Among 16 crystals that contain oxygen, which one reaches an effective electron mass of 1.86 mₑ, within 0.07 mₑ? Candidates are calculated one by one with LDA in VASP. All calculations start from structures already relaxed with PBE. The table below lists the minimum direct gap of each candidate, as known from earlier calculations.

| candidate | minimum direct gap (eV) |
|---|---|
| Ba2Sn3PbO9 (P4/mmm) | 1.202 |
| TiSnPb2O6 (R3m) | 2.538 |
| AlGaWO6 (P-42_1m) | 1.211 |
| La2YAlO6 (P4/mmm) | 1.773 |
| YScSi2O7 (C2) | 4.682 |
| Ga2SiO5 (Pnma) | 3.120 |
| ZrHf3O8 (P1) | 4.188 |
| CsS2O6 (R-3m) | 0.814 |
| ZrSiGeO6 (P2) | 4.333 |
| Si3SnO8 (Immm) | 3.245 |
| TiO2 (Pnma) | 3.026 |
| HfAl2PbO6 (R32) | 3.046 |
| HfSi2SnO8 (I-4m2) | 2.520 |
| AlGaSeO6 (P-42_1m) | 0.439 |
| WPbO4 (I4_1/amd) | 3.634 |
| Si2GeO6 (C222) | 4.380 |

Earlier results for crystals that contain oxygen show that those with a larger minimum direct gap mostly have a larger effective electron mass, which helps guide the choice. First up is Ga2SiO5, which gives 0.34 mₑ. With the last result too low, YScSi2O7 follows (minimum direct gap 4.682 eV, which is larger), and it gives 1.87 mₑ. This crystal matches 1.86 mₑ within tolerance, which ends the search.